### Picking a crystal with a given volume per atom from crystals of space group Cmc2_1 that contain oxygen

Which of these 12 crystals of space group Cmc2_1 that contain oxygen reaches a volume per atom of 11.956 Å³ (within 0.100 Å³)? We check one candidate after another with PBEsol calculations in Quantum ESPRESSO.

The mean atomic mass is already known for every candidate, as listed below.

```
candidate,mean atomic mass (u)
Hf3N2O3,76.44
NaCuO2,29.63
Li2GeO3,22.42
Li2SiO3,14.99
MgZn3O4,35.56
Sc2SiO5,24.75
Sc2TiO5,27.22
GaCuO2,41.32
Ge2N2O,37.85
Na2SiO3,20.34
Sc2HfO5,43.55
Ag2GeO3,56.06
```

For crystals of space group Cmc2_1 that contain oxygen, earlier results suggest that the mean atomic mass and the volume per atom tend to rise together: a higher mean atomic mass mostly means a larger volume per atom. That guides which candidate to try.

Our first calculation is for Li2GeO3. The result is 10.624 Å³. To bring the value up, we choose a crystal with a higher mean atomic mass, namely Ge2N2O (37.85 u). The result is 13.864 Å³. Drawing a straight line through the last two points, the target should be near a mean atomic mass of 28.76 u. We take NaCuO2 (29.63 u), the nearest one left, and get 11.932 Å³. The result falls inside the tolerance, so this crystal is the one we were after.